At which strain along [0001] under uniaxial stress does the volume per atom of Co3Rh (P-6m2) reach 11.93 Å³, within 0.01 Å³? PET-OMat-S calculations in UPET answer this. Runs are possible at 0, +1.2, +2.4 and +3.6 %, and at no other setting.

We start at 0 % and obtain 11.85 Å³. We know that stretching a crystal usually gives it more volume. With the current value too low, this points to +2.4 %, which yields 12.02 Å³. A linear estimate puts the target at about +1.1 %. The closest available setting is +1.2 %, which yields 11.93 Å³. With this run the target 11.93 Å³ is met within the tolerance. The search is complete after three runs.

The table lists every run described above, in the order in which we make them.

```
strain (%),volume per atom (Å³)
0,11.85
2.4,12.02
1.2,11.93
```